The goal is a crystal with a maximum atomic spin moment of 0.76 μB, within 0.09 μB, from a pool of 10 crystals of space group P2/m that contain platinum. Calculations with PBEsol, run in VASP, check the candidates one by one.

The following table lists the density of states near the Fermi level of the candidates, known from earlier calculations.

| candidate | DOS within 0.2 eV of the Fermi level (states/eV per atom) |
|---|---|
| CoNi2Pt | 1.331 |
| Ni2Pt | 1.616 |
| Co2PtRh | 1.411 |
| VPtTe4 | 0.597 |
| Fe3CoNiPt3 | 0.758 |
| Fe3NiPt3Ir | 0.780 |
| CoPt | 1.064 |
| Co4PdPt2Rh | 1.113 |
| Ni2PdPt | 1.550 |
| MnFePd3Pt3 | 0.786 |

The search is guided by earlier results for crystals of space group P2/m that contain platinum, in which a higher density of states near the Fermi level usually came with a smaller maximum atomic spin moment. Calculated first, CoPt yields a maximum atomic spin moment of 1.83 μB. The result lies above the target. We move to a crystal with a higher density of states near the Fermi level, Co2PtRh (1.411 states/eV per atom), and get 1.93 μB. With Co2PtRh, the result drifts away from the target instead of toward it, so factors besides density of states near the Fermi level play a part. The search moves on. Since the result is too high, the search turns to Ni2Pt, whose density of states near the Fermi level is higher at 1.616 states/eV per atom. Its result is 0.74 μB. That matches the target of 0.76 μB within the tolerance, so the search ends with this crystal.